Among 12 crystals of space group R3m, we look for one with an effective hole mass of 0.115 mₑ, within 0.020 mₑ. Each candidate is calculated in turn, using PBE in the unnamed plane-wave code. For reference, the table below lists the band gap of every candidate, taken from earlier calculations.

| candidate | band gap (eV) |
|---|---|
| AlInAsP | 1.041 |
| SiGe4SnN8 | 1.397 |
| ZnPb3Se3S | 0.953 |
| Zr4SeS7 | 0.386 |
| Zn4Cd3HgSe8 | 0.374 |
| Ga4InP5 | 0.949 |
| Mg5SeS4 | 2.657 |
| Al2In3P5 | 1.179 |
| Na3SbSe3S | 1.111 |
| YSc2InN4 | 0.789 |
| Mg2Hg2SeS3 | 0.607 |
| Al2Ga3As4P | 0.727 |

The choice is guided by what earlier results show for crystals of space group R3m, namely that a larger band gap mostly comes with a larger effective hole mass. We calculate ZnPb3Se3S first and obtain 0.587 mₑ. The result lies above the target. We therefore move to Zn4Cd3HgSe8, with a smaller band gap of 0.374 eV, and obtain 0.123 mₑ. This is the crystal we were looking for, and the search ends here.